### Search over biaxial strain in the (0001) plane for a specified strain normal to the plane of Y2AlNiO6 (R-3)

We require the biaxial strain in the (0001) plane that brings the strain normal to the plane of Y2AlNiO6 (R-3) to -0.893 % (tolerance 0.200 %). Runs were made with VASP 6.6.1 at the PBEsol level. The settings that can be calculated are -2, -1, +1 and +2 %. Values in between cannot be run.

At -2 % the result is 1.654 %. Because a crystal that is stretched in a plane usually gets thinner across it, a value that is too high points towards -1 %. That setting is run next and yields 0.800 %.

A straight line through the last two runs suggests +1.0 %. The nearest setting that can be used is +1 %, giving -0.762 %. That is close enough to the target, and the search stops at this point.